Among 9 crystals that contain indium, I want one whose maximum zone-centre phonon frequency without LO shift is 289 cm⁻¹, within 20 cm⁻¹. I run MACE-MPA-0 in MACE, one candidate after another. Known mean nearest-neighbour distances of the candidates, from earlier calculations:

| candidate | mean nearest-neighbour distance (Å) |
|---|---|
| AlIn2AsN2 (Imm2) | 2.09 |
| In2Cd3SiO8 (Cm) | 2.02 |
| YInCu2O4 (C2/m) | 1.95 |
| Ca2TaInO6 (I4/m) | 2.11 |
| YSc6InN8 (Pmm2) | 2.25 |
| Sc2Ga2InN5 (R3m) | 2.21 |
| MgInAu2Sn (P-6m2) | 2.81 |
| Al3GaIn3Sb7 (R3m) | 2.73 |
| KInP2O7 (C2) | 1.71 |

Among crystals that contain indium, a larger mean nearest-neighbour distance has mostly gone with a lower maximum zone-centre phonon frequency without LO shift in earlier results. This guides my choice.

First candidate: Ca2TaInO6. Result: 800 cm⁻¹. That is above the target. Next is MgInAu2Sn, with a larger mean nearest-neighbour distance of 2.81 Å. Result: 192 cm⁻¹. A linear estimate gives a mean nearest-neighbour distance of about 2.70 Å. Among the remaining candidates, Al3GaIn3Sb7 is closest with 2.73 Å. It gives 283 cm⁻¹. This is the crystal I was looking for.